# Reaching a target minimum direct gap in NaInSe2 (R-3m) by adjusting the biaxial strain in the (0001) plane

We want to find the biaxial strain in the (0001) plane at which NaInSe2 (R-3m) has a minimum direct gap of 1.775 eV, give or take 0.001 eV. To find it, we run r2SCAN calculations in VASP 6.6.1. The atomic positions and cell shapes were relaxed in advance, using PBEsol. The available settings are limited to 0, +1.2, +2.4 and +3.6 %.

The first calculation is done at 0 %. It comes out at 1.777 eV. The first run already used a setting at one end of the range, and its result came out too high. That leaves only the settings on one side, so the next run uses +1.2 %, which gives 1.775 eV. The result falls within the tolerance, so the search is finished after two runs.